### Reaching a target density in ZrO2 (fluorite) through the pressure

The question is at which pressure the density of ZrO2 (fluorite) reaches 6.561 g/cm³, within 0.020 g/cm³. I answered it with r2SCAN calculations in VASP. Only 0, 4, 8, 12 and 16 GPa are available as settings for the runs.

The first run, at 0 GPa, gives 6.199 g/cm³.

So far the value is too low. The next setting follows from the fact that pressure raises the density, which points to 8 GPa. Its result is 6.384 g/cm³.

Drawing a straight line through the last two results gives roughly 15.7 GPa. The next run is at 16 GPa, the nearest available setting, and gives 6.553 g/cm³.

The value is acceptably close to 6.561 g/cm³, so no further runs are needed.